We search 13 crystals that contain chromium for a maximum atomic spin moment of 1.93 μB, allowing 0.10 μB either way. One candidate at a time, the maximum atomic spin moment is calculated with PBE+D3(BJ) in VASP 6.6.1. For each candidate, the volume per atom is already known from earlier calculations. The values are collected in the following table.

```
candidate   structure  volume per atom (Å³)
CrNiO4           C2/m                 10.48
CrSiTe3           R-3                 26.16
CrWAs2Cl2       P-6m2                 17.12
CrBr2          rutile                 25.18
Mn2CrO6          Cmce                 10.97
NbCrS4             Cm                 16.86
CrBr2            C2/m                 26.06
CrBr2       CdI2 type                 24.70
Cr4Te3Se         P4mm                 20.32
Mn3CrO8          R-3m                 10.88
CrCo3O8          R-3m                 10.20
Cr2SiGeTe6         R3                 26.42
MgCrPCl           R3m                 18.71
```

Earlier results for crystals that contain chromium show that those with a larger volume per atom mostly have a larger maximum atomic spin moment as well. We use this to guide the choice among the candidates.

Our first calculation is for CrSiTe3, with a result of 3.01 μB. The value lies above the target, so we turn to MgCrPCl, whose volume per atom of 18.71 Å³ is smaller. It comes out at 3.58 μB. Here the rule of thumb did not hold, since MgCrPCl moved the result away from the target. The volume per atom is only part of the picture, and the search continues. We are too high, which points to a crystal with a smaller volume per atom. With 10.48 Å³, CrNiO4 fits, and it gives 1.88 μB. With that, this crystal meets the target of 1.93 μB, and no further candidates need checking.